The biaxial strain in the (001) plane required for a target density of NiAs2 (Pnnm)

The density of NiAs2 (Pnnm) should reach 7.047 g/cm³, within 0.008 g/cm³. The biaxial strain in the (001) plane needed for this is found from r2SCAN+rVV10 calculations in VASP 6.6.1. Calculations are available only at the following settings: 0, +0.75, +1.5 and +2.25 %.

Starting at 0 %, the value comes out as 7.158 g/cm³.

The result is too high, and because stretching a crystal usually lowers its density, the next setting is +1.5 %. It yields 7.051 g/cm³. With this value inside the tolerance, the search is complete after two runs.